### Searching crystals that contain titanium for a target maximum lasting d-shell moment

The task is to identify which of 12 crystals that contain titanium reaches a maximum lasting d-shell moment of 0.224 μB within 0.020 μB. Calculations with PBEsol+DMFT in w2dynamics treat one candidate at a time. The structures were taken from an earlier relaxation with r2SCAN. The DMFT results are for the paramagnetic state at 600 K. The maximum instantaneous d-shell moment of the candidates, as obtained in earlier calculations, is summarised in the following table.

| candidate | max. instantaneous moment of a d shell (μB) |
|---|---|
| Ti2WMoSi4 (Pmm2) | 1.730 |
| MgTiO3 (R-3) | 1.169 |
| HfTiS2 (Imm2) | 1.576 |
| TiTaGe (I4/mmm) | 1.626 |
| TiTa2Si2 (P4/mbm) | 1.592 |
| TiCoGe (P-62m) | 1.614 |
| TiIr (CsCl type) | 1.585 |
| Sc7Ti (P-6m2) | 1.780 |
| TiAl4Cu (I4/mmm) | 1.701 |
| HfTiO (P2/c) | 1.549 |
| TiCu7 (P-6m2) | 1.721 |
| Zr3Ti3SiGe2 (P-62m) | 1.633 |

For crystals that contain titanium, earlier results indicate that the maximum instantaneous d-shell moment and the maximum lasting d-shell moment mostly rise together: a larger maximum instantaneous d-shell moment tends to accompany a larger maximum lasting d-shell moment. The choice of candidates follows this. The first candidate is TiAl4Cu, with a maximum lasting d-shell moment of 0.377 μB. This result is too high, so the next candidate has a smaller maximum instantaneous d-shell moment: HfTiO, with 1.549 μB. It gives 0.057 μB. A straight line through the last two results places the target at a maximum instantaneous d-shell moment of about 1.628 μB. Of the remaining candidates, TiTaGe comes closest with 1.626 μB, and it gives 0.120 μB. This result is too low, so the next candidate has a larger maximum instantaneous d-shell moment: Zr3Ti3SiGe2, with 1.633 μB. It gives 0.139 μB. No untried candidate has a maximum instantaneous d-shell moment between 1.633 μB and 1.701 μB, which is the range that the guiding rule and the results so far indicate for the wanted crystal. The search therefore stops at this point. Its closest result was the value of 0.139 μB for Zr3Ti3SiGe2.